Among 14 single layers, which one has an ionisation energy of 7.28 eV, within 0.10 eV? To answer this, we calculate the ionisation energy with PBE in ABINIT, one candidate after another. Each structure had first been relaxed with a different method, PBEsol. We begin with known results. Earlier calculations provide the band gap of each candidate, as listed below.

```
candidate  band gap (eV)
VS2                  0.0
AlBP2                1.7
WMoS4                1.8
LiBr                 5.4
Bi2Te3               1.1
AlP                  2.4
Sb2Te3               0.8
CdHgCl4              2.8
AlBAs2               1.4
BiSbBr6              2.6
WMoTe4               1.2
BiSbCl6              2.9
PbO                  2.7
WTe2                 1.2
```

We draw on earlier results for single layers. In these, a larger band gap usually comes with a higher ionisation energy. The search is guided accordingly. First, AlP is calculated. Its ionisation energy is 5.35 eV. Too low. We move to a larger band gap and select LiBr, with 5.4 eV. There the value is 7.31 eV. The result matches the target of 7.28 eV. This crystal is the one sought.